The task in this entry is to find, among 12 point defects in crystals that contain gallium, one whose maximum gap near the Fermi level is 1.73 eV within 0.08 eV. Each candidate is calculated separately with PBEsol in the unnamed plane-wave code. For each candidate, the table gives its distance to the site's neighbours from earlier calculations.

```
candidate      crystal structure                                                             defect  mean distance to neighbours (Å)
Al3GaIn2N6                    Cm                                          C-doped, cell of 36 atoms                             2.02
Al4Ga3P7                     R3m                                         Pb-doped, cell of 42 atoms                             2.66
MgGa2SiN4                  I-42m                                         Cd-doped, cell of 40 atoms                             2.17
TaGaO4                      P2/c                                                            12.5% S                             2.41
GaCuTe2                    I-42d  Mg-doped, +2% biaxial strain in the (001) plane, cell of 32 atoms                             2.77
Ga4In2As3P3                   P1                                         Zn-doped, cell of 36 atoms                             2.41
Al4Ga3AsP6                   R3m                                         Pb-doped, cell of 42 atoms                             2.66
Sc2AlGaO6                     Cm                                          N-doped, cell of 40 atoms                             2.05
GaCuS2                     I-42d                                         Hg-doped, cell of 32 atoms                             2.54
Ga2AsP                     P-4m2                                                           6.25% Ge                             2.44
CaGa2O4                   spinel                                         Cd-doped, cell of 28 atoms                             2.13
Al3Ga2InAs3P3                 Cm                                         Si-doped, cell of 36 atoms                             2.43
```

The choice is guided by a trend seen earlier for point defects in crystals that contain gallium. Where the distance to the site's neighbours is larger, the maximum gap near the Fermi level is mostly smaller.

I start with Ga2AsP with 6.25% Ge and obtain 0.72 eV. That is too low, so I turn to a crystal with a smaller distance to the site's neighbours: Cd-doped CaGa2O4, whose distance to the site's neighbours is 2.13 Å. It gives 2.48 eV. From the last two results, a straight line points to a distance to the site's neighbours of about 2.26 Å. I take Cd-doped MgGa2SiN4, whose distance to the site's neighbours of 2.17 Å is the closest remaining, and get 2.41 eV. Since the result lies above the target, I choose a candidate with a larger distance to the site's neighbours. It is TaGaO4 with 12.5% S (2.41 Å), and the result is 1.78 eV. This is the crystal I was looking for.